This search goes through 11 crystals of space group R3m that contain selenium to find one with an effective hole mass of 0.195 mₑ within 0.010 mₑ. Candidates are calculated one by one using PBE in Quantum ESPRESSO 7.5.

The table below lists the minimum direct gap of each candidate, taken from earlier calculations.

| candidate | minimum direct gap (eV) |
|---|---|
| Zn4CdSeS4 | 0.70 |
| Zn3Cd2Se2S3 | 0.67 |
| CaMgTeSe | 1.87 |
| MgZn4SeS4 | 1.71 |
| Zn5Te3Se2 | 0.50 |
| Zn7Se5S2 | 1.18 |
| Zn5Te2Se2S | 0.39 |
| Be2Cd2Te3Se | 0.81 |
| Zn7SeS6 | 1.45 |
| Mg3Cd5SeS7 | 1.34 |
| ZnSn3Te3Se | 0.68 |

Among crystals of space group R3m that contain selenium, a larger minimum direct gap mostly goes with a larger effective hole mass, according to earlier results. That helps us decide which candidate to try.

Our first candidate, Zn3Cd2Se2S3, gives an effective hole mass of 0.342 mₑ. We are above the target. The next crystal, Zn5Te2Se2S, has a smaller minimum direct gap (0.39 eV) and gives 0.200 mₑ. This is the crystal we were looking for, so the search stops here.